Calculations with rigid-ion Morse in LAMMPS are used to find, among 10 crystals of two elements, a crystal with a density of 7.479 g/cm³, within 0.200 g/cm³. The candidates are treated one at a time. For all candidates, the mean atomic mass is known in advance and is given below.

\begin{tabular}{lrr}
\hline
candidate & structure & mean atomic mass (u) \\
\hline
ZnO & P6\_3mc & 40.7 \\
GeO2 & Fd-3m & 34.9 \\
Al2O3 & Cmcm & 20.4 \\
Cr2O3 & R-3c & 30.4 \\
Gd2O3 & P-3m1 & 72.5 \\
ZnO & wurtzite & 40.7 \\
ZnO & zinc blende & 40.7 \\
SnO2 & Pa-3 & 50.2 \\
SiO2 & Fddd & 20.0 \\
BaO & rock salt & 76.7 \\
\hline
\end{tabular}

Among crystals of two elements, a higher mean atomic mass has generally been found to accompany a higher density in earlier results. The selection of candidates is guided accordingly. As the first candidate, ZnO (wurtzite) is calculated, yielding a density of 5.810 g/cm³. Since the result falls short of the target, the next candidate is chosen with a higher mean atomic mass. This is SnO2, with a mean atomic mass of 50.2 u, and its calculation yields 7.508 g/cm³. This crystal is therefore the one that was sought, and the search ends after two runs.